Which biaxial strain in the (001) plane puts the minimum optical phonon frequency of Mg2ZnO3 (C2/m) at 144.8 cm⁻¹, within 0.7 cm⁻¹? Calculations with PBEsol in VASP 6.6.1 settle it. Runs are only available at -3, -2, -1 and 0 %.

A first run at 0 % gives 134.9 cm⁻¹.

-1 % comes next, because the first run sat at the limit of the settings and fell short, leaving only one side. It gives 140.3 cm⁻¹.

The last two runs, joined by a straight line, put the target near -1.8 %. The closest available, -2 %, gives 144.6 cm⁻¹.

So the answer is -2 %, giving 144.6 cm⁻¹ for a target of 144.8 cm⁻¹, found in three runs.